I wanted to find the thickness of a film with (110) faces at which the band gap of RbBr (CsCl type) reaches 3.928 eV, within 0.007 eV, using RPBE calculations in ABINIT. I took the structures from an earlier relaxation at the LDA level. Calculations can be carried out at 5.6, 11.2, 16.8 and 22.4 Å and at no other setting.

At 11.2 Å, the first result was 3.866 eV. With the value too low and only one run done, I chose 16.8 Å as a probe. It gave 3.913 eV. The value moved the right way, but not enough. The next run, at 22.4 Å, gave 3.930 eV. With 3.930 eV at 22.4 Å, the target of 3.928 eV is met after three runs.

I summarize the runs in the table that follows, keeping the order in which they were run.

```
thickness (Å)  band gap (eV)
11.2                   3.866
16.8                   3.913
22.4                   3.930
```